Using HSE06@PBE in GPAW, we search 10 crystals of space group P-3m1 for one with a minimum direct gap of 3.99 eV, allowing a deviation of 0.20 eV. Candidates are calculated one at a time. The crystal structures were relaxed beforehand with PBE, a different method from the one used for these calculations. The following table shows the known mean atomic mass of each candidate.

```
candidate   mean atomic mass (u)
Rb2SnF6                    44.85
Zr2HfO6                    50.77
BaSrMg4Bi4                115.81
BaMg2P2                    49.58
CsNaI2                    102.42
CdPb2Se3                  127.29
K2PtF6                     43.03
CsAg3O2                    81.42
Y2O3                       45.16
Y2SO2                      48.37
```

For crystals of space group P-3m1, a higher mean atomic mass has mostly gone together with a smaller minimum direct gap in earlier results, and this helps us decide which candidate to try.

For Rb2SnF6, the first candidate, the calculated minimum direct gap is 7.61 eV. The value lies above the target. We therefore choose a crystal with a higher mean atomic mass, namely CsNaI2 (102.42 u), which gives 4.43 eV. The linear estimate from the last two results is a mean atomic mass of about 110.39 u. The closest remaining candidate is BaSrMg4Bi4, with 115.81 u, and it yields 1.00 eV. After three runs, the search ends without a match. From the results so far and the rule that guided the search, the crystal we are looking for should have a mean atomic mass between 102.42 u and 115.81 u. However, none of the untried candidates falls in that range. The closest result was that of CsNaI2, at 4.43 eV.